For Cd4TeSeS2 (Pm), the share of Cd replaced by Zn giving a density of 5.27 g/cm³ (within 0.02 g/cm³) is determined by a series of PBEsol runs in VASP 6.6.1. Calculations are available for 0, 37.5, 50, 75 and 100 % only.

A first run at 100 % gives 5.00 g/cm³.

The first run was made at the extreme setting and gave a value that is too low, so only settings on one side remain. The next run, at 75 %, gives 5.13 g/cm³.

A straight line through the last two runs reaches the target at about 48 %. The nearest available setting, 50 %, gives 5.24 g/cm³.

Linear estimation from the last two results gives about 43 %. At 37.5 %, the nearest setting available, 5.28 g/cm³ is obtained.

This is within the tolerance, and the search is ended.

Each run described above is listed in the table, in order of execution.

| share replaced (%) | density (g/cm³) |
|---|---|
| 100 | 5.00 |
| 75 | 5.13 |
| 50 | 5.24 |
| 37.5 | 5.28 |